The question is simple to state: what share of Pt replaced by Ni gives Pt (fcc) a net spin moment per atom of 0.52 μB, to within 0.02 μB? Calculations with PBEsol in the unnamed plane-wave code provide the answer. For this question, I am limited to 25, 50, 75 and 100 %.

The first run, at 100 %, gives 0.64 μB. At the extreme setting I started from, the result was too high. With just one direction left open, 75 % is next, and it gives 0.60 μB. A straight line through the last two runs reaches the target at about 25 %. The nearest setting available is 25 %, which gives 0.26 μB. The runs at 25 % and 75 % bracket the target. A run at 50 %, in between, gives 0.52 μB. The result is close enough to the target, so I end the search after four runs.